GaIn2As3 (Cm): finding the right share of In replaced by Al for a target band gap

Take GaIn2As3 (Cm). Which share of In replaced by Al gives it a band gap of 1.49 eV, to within 0.07 eV? We'll find out by running r2SCAN in the unnamed plane-wave code. Structures first, then these numbers. The structures were relaxed with PBE. We can't pick any setting we like. We can run at 0, 12.5, 62.5, 75 and 100 %, and only there.

Start with 75 %. It comes out at 1.20 eV.

We're below the target. Which way to move? One run can't say. So we try 12.5 %, and get 0.17 eV.

Put a straight line through those two points. The target sits at roughly 93 %. We run 100 %, the nearest setting, and get 1.49 eV.

Close enough to 1.49 eV. We can stop.